Target: a mean nearest-neighbour distance of 2.4314 Å for Ge2SeS (single layer), within 0.0006 Å, set by strain along a shortest lattice vector under uniaxial stress. Runs use PBEsol in GPAW. Settings other than 0, +1, +2 and +4 % are not available.

At +1 %, the first result is 2.4403 Å.

Too high, with no direction known from one run. A second run at 0 % gives 2.4433 Å.

A straight line through the last two runs reaches the target at about +4.0 %. The nearest available setting, +4 %, gives 2.4311 Å.

The target 2.4314 Å is met within the tolerance, which ends the search after three runs.

The runs are given below in the sequence in which they were performed.

```
strain (%)	mean nearest-neighbour distance (Å)
1	2.4403
0	2.4433
4	2.4311
```